ZnCu2SiS4 (Pmn2_1): choosing the biaxial strain in the (001) plane to reach a target band gap

For ZnCu2SiS4 (Pmn2_1), we search for the biaxial strain in the (001) plane that brings the band gap to 1.398 eV within 0.020 eV. Each run is a PBEsol calculation in VASP 6.6.1. For this question the available settings are -3.6, -2.4, -1.2 and 0 %. Intermediate values cannot be run.

Our starting point is 0 %, which gives 1.357 eV. Since the first run, at the very edge of the range, fell short of the target, the search could only move one way. The run at −1.2 % followed and returned 1.434 eV. This search finds no suitable setting. The results for −1.2 % and 0 % lie on opposite sides of 1.398 eV, and neither is within the tolerance. The nearer is −1.2 %, at 1.434 eV. If the result changes linearly between them, the target corresponds to about −0.6 %.